### Picking a crystal by change in volume per atom from among bismuth-doped crystals

Our goal is to find, among 9 bismuth-doped crystals, a crystal with a change in volume per atom of 4.8 %, to within 0.1 %. The change in volume per atom is calculated with PBE in the unnamed code, one candidate at a time. From earlier calculations, we already know the distance to the site's neighbours of each candidate:

| candidate | crystal structure | defect | mean distance to neighbours (Å) |
|---|---|---|---|
| Si4GeSn3 | Cm | Bi-doped, cell of 32 atoms | 2.81 |
| Cu3AuSn4 | P2/m | Bi-doped, cell of 32 atoms | 2.87 |
| BaCaSb4 | Pm | Bi-doped, cell of 24 atoms | 3.06 |
| ZrHfGe2O8 | I-4 | Bi-doped, cell of 24 atoms | 2.12 |
| NaSnP | P6_3mc | Bi-doped, cell of 24 atoms | 2.70 |
| K2CdSiSe4 | I-4 | Bi-doped, cell of 32 atoms | 2.94 |
| MnS | I-4m2 | Bi-doped, cell of 32 atoms | 2.73 |
| Si4GeSnC2 | Pm | Bi-doped, cell of 32 atoms | 2.44 |
| TiCoSi | P-62m | Bi-doped, cell of 27 atoms | 2.71 |

Earlier results for bismuth-doped crystals show that those with a larger distance to the site's neighbours mostly have a smaller change in volume per atom, and we use this to guide the choice.

We start with Bi-doped Si4GeSn3, and its change in volume per atom comes out as 2.4 %. With the value below the target, Bi-doped Si4GeSnC2 is tried next for its smaller distance to the site's neighbours of 2.44 Å. The result is 2.9 %. This is below the target. The next crystal is Bi-doped ZrHfGe2O8, whose distance to the site's neighbours of 2.12 Å is smaller. It gives 5.7 %. Here is where the search stops. The rule that guided us, together with everything computed so far, puts the distance to the site's neighbours we need somewhere between 2.12 Å and 2.44 Å, and none of the remaining candidates lies in that range. The nearest result came from Bi-doped ZrHfGe2O8, with 5.7 %, compared with the target of 4.8 %.